# Dependence of the density of Si3Ge2SnC2 (Cm) on biaxial strain in the (001) plane

A series of PBE calculations with GPAW was used to identify the biaxial strain in the (001) plane at which the density of Si3Ge2SnC2 (Cm) comes to 4.522 g/cm³, within 0.006 g/cm³. Calculations are available only at the following settings: -1, -0.5, 0, +0.5 and +1 %.

We began at 0 %, which yields 4.582 g/cm³. It is known that stretching a crystal usually lowers its density. As the value so far was too high, the search moved to +0.5 %, where the result was 4.554 g/cm³. Drawing a straight line through the two most recent runs gives an estimate of about +1.07 %. The nearest setting available is +1 %, which yields 4.526 g/cm³. This lies within the tolerance of the target value, and the search therefore stops here.